Dependence of the pressure of In (Pm-3m) on volume per atom

Target: a pressure of −0.4 GPa ± 0.1 GPa for In (Pm-3m). Parameter varied: volume per atom. Method: BLYP, the unnamed code. Only the settings 29.207, 30.535, 31.862, 33.19, 33.191, 34.518 and 37.173 Å³ are available for the calculations.

Run 1, at 34.518 Å³, gives −0.6 GPa. The current result is too low. It is known that a smaller volume means a higher pressure, so the search moves to 33.191 Å³, where the value is 0.0 GPa. At this point the search stops without success. The results for the adjacent settings 33.191 Å³ and 34.518 Å³ lie on either side of the target of −0.4 GPa, but neither is within the tolerance. Setting 34.518 Å³ is the closer, with −0.6 GPa. Drawing a straight line between the two results gives about 34.076 Å³ for the target.